Using VASP with PBEsol, we search for the share of Hf replaced by Zr at which the lattice parameter c of BaSrHf2O6 (P4/mmm) equals 8.252 Å to within 0.004 Å. For this question, results are available only for 0, 25, 50, 75 and 100 %.

Our starting point is 100 %. There the result is 8.323 Å. Too high at the first, end-of-range setting. That leaves settings on one side only. The next, 75 %, gives 8.305 Å. If we draw a straight line through the last two results, it meets the target near 1 %. We therefore run at 0 %, the closest available setting, and obtain 8.249 Å. With this, the target of 8.252 Å is met within the tolerance, and we stop.